**What pressure gives CaF2 (fluorite) the volume per atom we are after**

At what pressure does the volume per atom of CaF2 (fluorite) reach 11.601 Å³, to within 0.080 Å³? Calculations with PBEsol in Quantum ESPRESSO answer the question. Only certain settings are open to the calculations here, namely 0, 4, 8 and 16 GPa.

A first calculation at 0 GPa comes out at 13.256 Å³. So far the value is too high. Since pressure lowers the volume per atom, the next setting to try is 8 GPa, which gives 12.270 Å³.

A straight line through the last two runs reaches the target at about 13.4 GPa. The nearest available setting is 16 GPa, which gives 11.578 Å³. That is within the tolerance, so the search stops here.